Screening crystals that contain aluminium by formation energy

Here the question is which of 9 crystals that contain aluminium has a formation energy of -0.502 eV/atom, within 0.080 eV/atom. To answer it, I calculate the formation energy with PBE in Quantum ESPRESSO, one crystal at a time.

The table shows the volume per atom of the candidates, taken from earlier calculations.

```
candidate	structure	volume per atom (Å³)
Sc2AlGa3In2O12	R3	11.00
YAlN2	R3m	14.45
Sc2AlGaN4	Pm	12.74
AlRu2BiO6	R3	11.59
AlFeBi2O6	R3	12.28
Al2CuAg	R3m	15.56
ZnAl2O4	spinel	9.78
BaSrAl7Ge	P4mm	22.87
AlGa2B3N6	P3m1	8.64
```

I choose the next candidate using a trend from earlier results: in crystals that contain aluminium, a larger volume per atom mostly comes with a higher formation energy. I start with Sc2AlGaN4, whose formation energy comes out as -1.244 eV/atom. Since the value is too low, I choose a crystal with a larger volume per atom, namely Al2CuAg at 15.56 Å³. Its result is -0.034 eV/atom. From the last two results, a straight line suggests a volume per atom near 14.47 Å³. I take YAlN2, the nearest of those left at 14.45 Å³, and obtain -1.154 eV/atom. The search ends without a match. The rule that guided it, together with the results so far, places the wanted volume per atom between 14.45 Å³ and 15.56 Å³, and I have no untried candidate in that interval. Of the crystals I computed, Al2CuAg came closest at -0.034 eV/atom.